Which of 9 crystals of space group P6_3mc has a maximum zone-centre phonon frequency without LO shift of 289 cm⁻¹, within 10 cm⁻¹? The maximum zone-centre phonon frequency without LO shift is calculated with r2SCAN+D3(BJ)-ATM in the unnamed plane-wave code for one candidate at a time.

Earlier calculations give the volume per atom of each candidate, as listed below.

```
candidate  volume per atom (Å³)
GaSe                      24.75
CaGaAsO                   18.62
InS                       26.61
GaS                       21.71
CaAlAsO                   18.32
AlS                       21.88
WTeSe                     23.13
MgS                       22.41
CaInAsO                   21.02
```

Since earlier results for crystals of space group P6_3mc mostly pair a larger volume per atom with a lower maximum zone-centre phonon frequency without LO shift, the candidates are chosen accordingly.

The calculation for the first candidate, CaGaAsO, yields 647 cm⁻¹. Since the value is too high, WTeSe is chosen next for its larger volume per atom of 23.13 Å³. It yields 283 cm⁻¹. After two runs, WTeSe is found to meet the target, with 283 cm⁻¹.